The question was which of 8 crystals of space group I4mm that contain germanium reaches a formation energy of -0.286 eV/atom within 0.030 eV/atom, and we answered it by calculating one candidate at a time with WC in SIESTA 5.4.2. Below, each candidate is shown with its known mean atomic mass.

```
candidate,mean atomic mass (u)
LaRhGe3,91.94
TaNb3Ge4Bi2Sb2,117.64
TaNb3In2Ge4Sb2,101.95
TaNb3Ge4Sb2As2,95.30
ZrTiGe2O6,38.03
Ni4Pd3SiGe4,72.72
TaNb3Ge4Sn2Sb2,102.59
TaNb3Zn2Ge4Sb2,93.71
```

For crystals of space group I4mm that contain germanium, earlier results show a higher formation energy mostly where the mean atomic mass is higher, so this trend guides the search.

The search began with ZrTiGe2O6, with a result of -2.352 eV/atom. As this falls short of the target, we moved to TaNb3Ge4Sn2Sb2, a crystal with a higher mean atomic mass (102.59 u), which gives -0.283 eV/atom. The target, -0.286 eV/atom, is thus matched within the tolerance, and the search ends with this crystal after two runs.